A target substitution energy among silicon-doped crystals

Of 11 silicon-doped crystals, one is sought whose substitution energy is 2.9 eV, within 0.4 eV. Runs use PBEsol in the unnamed code, one candidate after another.

The change in volume per atom of every candidate is already known from earlier calculations. The values are these.

| candidate | crystal structure | defect | change in volume (%) |
|---|---|---|---|
| Al2O3 | R3m | Si-doped, cell of 35 atoms | 1.3 |
| ZrO2 | P2_1/c | Si-doped, cell of 24 atoms | 2.7 |
| SrTiO3 | I4/mcm | Si-doped, cell of 40 atoms | 5.0 |
| Al3GaO6 | Cm | Si-doped, cell of 30 atoms | 0.9 |
| Al2GaInN4 | Cm | Si-doped, cell of 32 atoms | 0.2 |
| ThRu2Ge2 | I4/mmm | Si-doped, cell of 25 atoms | -0.5 |
| Al4Ga2Sb5As | P3m1 | Si-doped, cell of 48 atoms | 0.1 |
| Al3Ni | Cmmm | Si-doped, cell of 32 atoms | -0.6 |
| Ge3N4 | P31c | Si-doped, cell of 28 atoms | -1.4 |
| In2SbAs | R3m | Si-doped, cell of 28 atoms | -2.0 |
| CsAgC2 | P4_2/mmc | Si-doped, cell of 32 atoms | 1.4 |

Earlier results for silicon-doped crystals show that those with a larger change in volume per atom mostly have a higher substitution energy. This guides the choice here, though the rule is drawn from silicon-doped crystals only.

Si-doped ZrO2 is calculated first and gives 8.9 eV.

Since the value is too high, Si-doped ThRu2Ge2 is chosen for its smaller change in volume per atom of -0.5 %. Its result is -0.7 eV.

Linear estimate from the last two results: a change in volume per atom of about 0.7 %. The closest remaining candidate is Si-doped Al3GaO6, at 0.9 %. It gives 3.7 eV.

A straight line through the two latest results meets the target at a change in volume per atom of about 0.6 %. Si-doped Al2GaInN4 (0.2 %) is the nearest still untried, and it gives 1.8 eV.

Nothing suitable turned up in four runs. The guiding rule, applied to the results to date, places the change in volume per atom between 0.2 % and 0.9 %. No untested candidate lies in that interval. The closest value was that of Si-doped Al3GaO6, at 3.7 eV.